**Strain along [010] under uniaxial stress as a route to a target Fermi velocity in TiPtSi2 (Pmmm)**

Task: find the strain along [010] under uniaxial stress that gives TiPtSi2 (Pmmm) a Fermi velocity of 4.552 ×10⁵ m/s, within 0.010 ×10⁵ m/s. The answer comes from PBEsol calculations done in VASP. Only -3, -2, -1 and 0 % are possible as settings for the runs.

The search starts at 0 %. The result is 4.472 ×10⁵ m/s. The result of the first run, taken at an end of the available settings, is too low. This leaves the settings on one side only. With -2 %, the calculation gives 4.633 ×10⁵ m/s.

A linear estimate from the last two runs points to about -1.0 %. The closest setting on offer is -1 %. It gives 4.546 ×10⁵ m/s. That lies within the tolerance around the target of 4.552 ×10⁵ m/s. The search stops here.